# Finding the strain along [110] under uniaxial stress that gives TiN (rock salt) a chosen phonon-limited resistivity at 300 K

At which strain along [110] under uniaxial stress does the phonon-limited resistivity at 300 K of TiN (rock salt) reach 13.82 μΩ cm, within 0.05 μΩ cm? We answer this with calculations using PBEsol in the unnamed plane-wave code. Only the following settings can be used in a run: -3.6, -2.4, -1.2 and 0 %.

Run 1 is at 0 % and gives 14.22 μΩ cm.

The result of the first run, made at the edge of the range of settings, was above the target. This leaves settings on one side only. Of these, −1.2 % is run next, with the result 13.82 μΩ cm.

The value is close enough to the target of 13.82 μΩ cm, so no further run is needed.